Transverse strain of AlAgSe2 (I-42d) as a function of strain along [110] under uniaxial stress

For AlAgSe2 (I-42d), the strain along [110] under uniaxial stress is varied until the transverse strain is within 0.06 % of −0.26 %. All runs use r2SCAN in VASP. Calculations are available only at -1.6, -0.8, +0.8 and +1.6 %.

Run 1: −1.6 %, result 0.59 %. The current value is too high. Since a crystal that is stretched in one direction usually shrinks across it, the next setting is −0.8 %, which gives 0.30 %. A straight line through the last two runs reaches the target at about +0.74 %. The nearest available setting is +0.8 %, which gives −0.30 %. The result matches −0.26 % within the tolerance. The search ends after three runs.